We seek the strain along [001] under uniaxial stress at which Sr2HfFeO6 (Fm-3m) has a density of 6.821 g/cm³, to within 0.007 g/cm³. The answer comes from PBE calculations run in the unnamed plane-wave code. The accessible settings are limited to -2, -1, 0, +1 and +2 %.

Starting at 0 %, the calculation returns 6.781 g/cm³.
The value so far is too low. It is known that stretching a crystal usually lowers its density. The next run therefore uses -1 %, which gives 6.817 g/cm³.
This lies within the tolerance of the target, and the search ends.